The question addressed here is at which share of Ti replaced by Zr the entropy at 298 K of TiN (rock salt) reaches 17.9 J/(K·mol of atoms), within 0.2 J/(K·mol of atoms), and it is answered by PBEsol calculations in VASP. Calculations are available only at 0, 25, 50, 75 and 100 %, so the answer can be given only in terms of these settings.

Starting at 25 %, the first run returns 16.6 J/(K·mol of atoms).
This value is below the target, and to find out which way to proceed a second run is made at 50 %, which gives 17.8 J/(K·mol of atoms).
The result is thus within the tolerance, which concludes the search after two runs.